**Strain along [100] under uniaxial stress as a control parameter for the mean nearest-neighbour distance of AlGa2SbAs2 (Imm2)**

It is to be determined at which strain along [100] under uniaxial stress the mean nearest-neighbour distance of AlGa2SbAs2 (Imm2) reaches 2.4941 Å, within 0.0007 Å. This is answered by calculations with PET-OMAD-S in UPET. No setting other than -2.25, -1.5, -0.75 and 0 % can be used in a run.

A first calculation at 0 % yields 2.4989 Å. Because stretching a crystal usually moves its atoms apart and the current value is too high, -0.75 % is chosen for the next run. It yields 2.4940 Å. The search therefore ends, the target of 2.4941 Å having been reached within the tolerance after two runs. An exact value of 2.4941 Å is expected at roughly -0.735 %, as estimated by interpolation between runs.